The aim was to find the thickness of a film with (001) faces at which the density of states near the Fermi level of HfSi2 (Cmcm) came to 0.62 states/eV per atom, within 0.01 states/eV per atom. The runs used PBE in VASP 6.6.1. Only a fixed set of settings was available for the simulations: 3.7, 5.5, 7.3 and 9.1 Å.

The first run, at 5.5 Å, gave 0.48 states/eV per atom. Since the result fell short and a single run said nothing about the direction, 7.3 Å was tried next. It gave 0.37 states/eV per atom. That step went the wrong way, so the next run was at 3.7 Å, on the other side. It gave 0.62 states/eV per atom. With that, the target of 0.62 states/eV per atom was met, and the search stopped.